The aim is to find, among 15 crystals that contain gallium, one whose elastic constant C13 is 65 GPa to within 4 GPa. Each candidate is calculated in turn with MACE-MPA-0+D3(BJ), using MACE. For each candidate, the volume per atom from earlier calculations is as follows.

```
candidate	structure	volume per atom (Å³)
GaInTeSe	P-6m2	29.637
GaAlSb2	P3m1	28.815
ScGa2InO6	P-3m1	11.475
Y2GaInO6	R3	13.025
Ga2InBiO6	R3	11.741
GaIn3Te2SeS	P3m1	30.391
Zn2Al3GaO8	R-3m	9.842
Ca2TaGaN4	P4mm	13.761
Y2GaInO6	P-6m2	13.512
Zn2AlGa3O8	R-3m	10.354
Ga7InSe8	P3m1	25.298
AlGa4As5	I-4m2	22.835
GaInSeS	P-6m2	25.984
AlGaSeS	P3m1	23.308
Ga3B2SbAs4	R3m	19.695
```

Past results for crystals that contain gallium point the way: a larger volume per atom has mostly come with a lower elastic constant C13, and the choice follows from that.

We start with GaIn3Te2SeS, which gives an elastic constant C13 of 12 GPa. That is too low, so a crystal with a smaller volume per atom is next: AlGa4As5, whose volume per atom is 22.835 Å³. It gives 61 GPa. With that, the crystal we were after is found, after two runs.